## Share of Ni replaced by Mn needed for a target lattice parameter c in Fe2Ni3 (R-3m)

At which share of Ni replaced by Mn does the lattice parameter c of Fe2Ni3 (R-3m) reach 31.119 Å, within 0.007 Å? Calculations with MEAM in LAMMPS answer this. Values are available at 0, 4.76, 8.33 and 16.67 %. Other settings have no entries.

The search begins at 4.76 %, with a result of 31.098 Å.

This is below the target, and the direction is not yet known. The next run is at 16.67 % and gives 31.212 Å.

Drawing a straight line through the last two results puts the target near 7.0 %. The closest setting we can use is 8.33 %. The result is 31.120 Å.

The target is met within the tolerance. The search ends after three runs.